## Finding the biaxial strain in the (001) plane that gives ZnCdTeSe (Pmm2) a chosen band gap

We want the band gap of ZnCdTeSe (Pmm2) at 0.752 eV, within 0.004 eV. Calculations with PBE in FLEUR tell us which biaxial strain in the (001) plane achieves this. The calculations start from crystal structures that LDA has already relaxed. Runs are available at -2, -1, 0, +1 and +2 % and at no other setting, so the answer must be one of these.

A first calculation at -2 % gives 0.690 eV. Our first choice is the setting at one end of the range, and the result is too low. Only one side is left to search. We continue with 0 %, which gives 0.741 eV. The last step goes the right way but not far enough, so we move on to +1 %. It gives 0.761 eV. The search ends without a match. Between the neighbouring settings 0 % and +1 % the result crosses 0.752 eV, yet both miss the tolerance. +1 % gives the nearest value, 0.761 eV, and the crossing lies at about +0.6 % by linear interpolation.

All runs from the steps above appear below, listed in the order we made them.

```
strain (%),band gap (eV)
-2,0.690
0,0.741
1,0.761
```